### Determination of the pressure yielding a specified lattice parameter a for FeGe2 (I4/mcm)

The question is at which pressure the lattice parameter a of FeGe2 (I4/mcm) comes to 4.84 Å, within 0.01 Å. It was answered by calculations with PBEsol using GPAW. The settings available for the runs are limited to 0, 5, 10 and 20 GPa.

A first run was made at 0 GPa and gave 4.88 Å. The result up to this point was too high. This, together with the fact that pressure usually shortens the lattice parameters, led to 5 GPa being calculated next, and 4.84 Å was obtained. The value agrees with the target of 4.84 Å within the tolerance, and the search was therefore stopped after two runs.